### Point defects in crystals that contain oxygen: selection of a crystal with a given change in volume per atom

Among 9 point defects in crystals that contain oxygen, a crystal with a change in volume per atom of 2.37 % ± 0.20 % is sought. Candidates are calculated one after another using the unnamed code at the r2SCAN level. The distance to the site's neighbours of each candidate is known from earlier calculations and is listed below.

\begin{tabular}{lrrr}
\hline
candidate & crystal structure & defect & mean distance to neighbours (Å) \\
\hline
BaSrZrTiO6 & P4\_2/m & V-doped, cell of 40 atoms & 1.97 \\
Ba2ZrSnO6 & Fm-3m & Nb-doped, cell of 40 atoms & 2.05 \\
CaCu2O3 & Pmmn & Ga-doped, cell of 48 atoms & 1.94 \\
GaInCu2O4 & Pmma & Hg-doped, cell of 32 atoms & 2.30 \\
Bi2TeO2 & I4/mmm & As-doped, cell of 25 atoms & 3.72 \\
CaTiGeO5 & C2/c & In-doped, cell of 32 atoms & 2.13 \\
Mg2SiSnO6 & R3 & Ga-doped, cell of 40 atoms & 2.00 \\
ZnGa2O4 & spinel & Co-doped, cell of 28 atoms & 1.93 \\
NbInO4 & P2/c & Cd-doped, cell of 24 atoms & 2.25 \\
\hline
\end{tabular}

For point defects in crystals that contain oxygen, earlier results indicate that the change in volume per atom is mostly larger where the distance to the site's neighbours is larger. The candidates are chosen on this basis.

Ga-doped Mg2SiSnO6 was calculated first and yielded -1.21 %. Being below the target, the result points to a larger distance to the site's neighbours. For Cd-doped NbInO4 (distance to the site's neighbours 2.25 Å), the calculation gave 1.39 %. Joining the last two results by a straight line, the target corresponds to a distance to the site's neighbours of approximately 2.34 Å. The calculation for Hg-doped GaInCu2O4, the nearest remaining candidate at 2.30 Å, gave 4.15 %. The search was ended without a match. On the basis of the results so far and the rule that guided the search, the wanted crystal is expected to have a distance to the site's neighbours between 2.25 Å and 2.30 Å, but none of the untried candidates falls in that range. The closest result was obtained for Cd-doped NbInO4, at 1.39 %.